Volume per atom of CoNiIrSi6 (I4mm) tuned by biaxial strain in the (001) plane

Calculations with PET-MAD-S 1.6 in UPET were used to find the biaxial strain in the (001) plane that brought the volume per atom of CoNiIrSi6 (I4mm) to 13.726 Å³, within 0.030 Å³. Runs were possible only at -3, -1.5, 0, +1.5 and +3 %.

Started at 0 %. Result: 13.574 Å³.

Since the value was too low and stretching a crystal usually gives it more volume, the setting was moved to +1.5 %. That run gave 13.723 Å³.

The search ended here, since the result was inside the tolerance. Total: two runs.